The question here is at which biaxial strain in the (001) plane the volume per atom of CdPbTe2 (C2/m) reaches 31.908 Å³, within 0.030 Å³. We answer it with PBE calculations in SIESTA 5.4.2. The list of possible settings is short: -1.5, -1, -0.5 and 0 %. Nothing outside that list can be run.

First we try 0 %. The result is 32.116 Å³. The value so far is too high. We know that stretching a crystal usually gives it more volume, so the next setting should be on the side this points to. That is -1 %, and it gives 31.738 Å³. From the last two runs, a linear estimate says about -0.55 %. We go to -0.5 %, as close as we can get, and the result is 31.921 Å³. That is within the tolerance, and the search stops after three runs.